# Finding the biaxial strain in the (001) plane at which TaRu (P4/mmm) reaches a target in-plane stress

We sought the biaxial strain in the (001) plane at which the in-plane stress of TaRu (P4/mmm) reaches -3.04 GPa, within 0.60 GPa, using PBE calculations in ABINIT 10.8.3. Within this study, runs can be made at -2, -1, +1 and +2 % and at no other setting.

A first calculation at +1 % results in 3.46 GPa.

At this stage the result was too high. It is known that more stretching needs more tensile stress, so -1 % was chosen next, giving -3.00 GPa. The result agrees with the target of -3.04 GPa within the tolerance, so the search stopped here.